Here the shear strain between [100] and [001] is varied until the mean nearest-neighbour distance of Mn2GaCoN (P4/mmm) comes to 2.0375 Å, allowing 0.0004 Å either way. Each run is a PBE calculation in VASP. Runs can be set up at 0, +2.25, +4.5 and +6.75 %, but not at any setting other than these.

At 0 % the result is 2.0385 Å. At an end of the range, the first value was too high. There is nothing further out to try, so the search steps inward to +4.5 %, where the value is 2.0317 Å. With the target between the values at 0 % and +4.5 %, the next setting is +2.25 %. The result is 2.0376 Å. That is within tolerance of the target, so the search stops here.